Calculations with VASP at the PBEsol level were carried out candidate by candidate to find which of 15 crystals that contain niobium has a mean nearest-neighbour distance of 2.178 Å within 0.020 Å.

The table below gives the known mean atomic mass for all candidates.

\begin{tabular}{lr}
\hline
candidate & mean atomic mass (u) \\
\hline
Ta3Nb2Si3C2 (Imm2) & 84 \\
NaNbO3 (R3c) & 33 \\
HfNbPC (P4/mmm) & 79 \\
NbPdGe (P4/nmm) & 91 \\
Ti2NbC2N (I4mm) & 38 \\
Ti2Nb3N5 (I4/mmm) & 44 \\
Nb3CN2 (Amm2) & 53 \\
Hf2Nb2VC5 (R3m) & 65 \\
NbAgS3 (R3c) & 59 \\
HfNb4VN6 (P3m1) & 57 \\
Ta3NbAs2P2 (Cm) & 106 \\
Nb2Si2CN (P4mm) & 45 \\
YNbSiGeO8 (I-4m2) & 34 \\
Ti2NbCo8Cu (Pmm2) & 60 \\
TaNb3N4O4 (P1) & 48 \\
\hline
\end{tabular}

For crystals that contain niobium, earlier results indicate that the mean nearest-neighbour distance is mostly larger where the mean atomic mass is higher. We use this to guide the choice.

A first calculation for NbAgS3 gives 2.363 Å. As the result is too high, Ti2NbC2N was taken next because of its lower mean atomic mass, 38 u, and it gives 2.116 Å. On a linear estimate, the target should be met at a mean atomic mass near 43 u. Ti2Nb3N5, with a mean atomic mass of 44 u, is the nearest of the remaining crystals and gives 2.130 Å. Since the result falls short of the target, we moved to a higher mean atomic mass and calculated TaNb3N4O4 (48 u), obtaining 2.009 Å. Contrary to the rule of thumb, the result for TaNb3N4O4 moved away from the target, which shows that the mean atomic mass alone does not determine the outcome. As the result is too low, HfNb4VN6 was taken next because of its higher mean atomic mass, 57 u, and it gives 2.166 Å. The search therefore ends with this crystal, which is the one that was sought.